# Finding the share of Se replaced by S that sets the mean nearest-neighbour distance of Zn2TeSe (P3m1)

At which share of Se replaced by S does the mean nearest-neighbour distance of Zn2TeSe (P3m1) reach 2.53 Å, within 0.01 Å? Calculations with PBE in the unnamed code answer this. Only the values 0, 33.3, 66.7 and 100 % can be sampled in the calculations.

At 100 %, the first run gives 2.44 Å.

Run one used the outermost setting, and the value came out too low. The remaining settings are all on one side. The search moved to 66.7 %. This run gave 2.46 Å.

The last step went the right way but not far enough. The next run is at 33.3 %, further on, and gives 2.48 Å.

The last change helped but fell short. At 0 %, further along, the result is 2.53 Å.

The target is reached at 0 %, where the value is 2.53 Å. This took four runs.